To find a crystal with a formation energy of -1.052 eV/atom, within 0.080 eV/atom, candidates from a set of 9 crystals that contain tantalum are calculated one by one. The calculations use PBE in VASP 6.6.1.

For each candidate, the mean nearest-neighbour distance is already known from previous calculations. These values are listed below.

<table>
<tr><th>candidate</th><th>structure</th><th>mean nearest-neighbour distance (Å)</th></tr>
<tr><td>TaNbAg2S6</td><td>Pmc2_1</td><td>2.3899</td></tr>
<tr><td>LiTaS2</td><td>P6_3/mmc</td><td>2.3172</td></tr>
<tr><td>TaNi2Ru</td><td>P4/mmm</td><td>2.6281</td></tr>
<tr><td>ZrTi2TaVN5</td><td>Imm2</td><td>2.1400</td></tr>
<tr><td>TaCoRu2</td><td>P4/mmm</td><td>2.6996</td></tr>
<tr><td>TaWO4</td><td>Pmn2_1</td><td>2.0013</td></tr>
<tr><td>TaNb3C4</td><td>Cmmm</td><td>2.2360</td></tr>
<tr><td>Ta2NbMoP4</td><td>Pm</td><td>2.4809</td></tr>
<tr><td>Cs4TaBiF12</td><td>P-3m1</td><td>2.3040</td></tr>
</table>

The choice of candidates is guided by earlier results for crystals that contain tantalum. In these, a larger mean nearest-neighbour distance has mostly come with a higher formation energy. The first candidate is TaNbAg2S6, and its formation energy comes out as -0.632 eV/atom. To bring the result down, the search picks a crystal with a smaller mean nearest-neighbour distance: Cs4TaBiF12 (2.3040 Å). It gives -2.929 eV/atom. A linear estimate from the last two results places the target near a mean nearest-neighbour distance of 2.3742 Å. The closest remaining candidate is LiTaS2, at 2.3172 Å. It gives -1.056 eV/atom. This crystal meets the target of -1.052 eV/atom, which ends the search.